Screening crystals that contain indium for a target bulk modulus

Target: a bulk modulus of 165.17 GPa, within 5.00 GPa, among 13 crystals that contain indium. Calculations run one candidate at a time, with MACE-MPA-0 in MACE 0.3.16. Earlier calculations give the volume per atom of every candidate:

\begin{tabular}{lr}
\hline
candidate & volume per atom (Å³) \\
\hline
GaIn2Sb3 (C222) & 33.88 \\
AlGaInSb2As (C2) & 29.62 \\
LuScAlInO6 (R3) & 11.75 \\
Al3InO6 (R-3) & 9.79 \\
In4As3P (I-42m) & 28.82 \\
In2AsP (P-4m2) & 28.09 \\
AlInCu2O4 (R-3m) & 12.27 \\
Al6GaInB4As12 (P1) & 20.77 \\
HfIn2GeO7 (Cm) & 14.62 \\
AlInS3 (C2/m) & 21.49 \\
GaIn3Se3S3 (P1) & 23.66 \\
LaSc2InO6 (R3) & 14.59 \\
Li2AlInTe4 (I-4) & 31.96 \\
\hline
\end{tabular}

The choice follows earlier results for crystals that contain indium: those with a larger volume per atom mostly have a lower bulk modulus.

A first calculation for LaSc2InO6 gives 123.22 GPa. Since the value is too low, LuScAlInO6 is tried next for its smaller volume per atom of 11.75 Å³. It gives 167.78 GPa. Close enough to 165.17 GPa, so this crystal is the one looked for.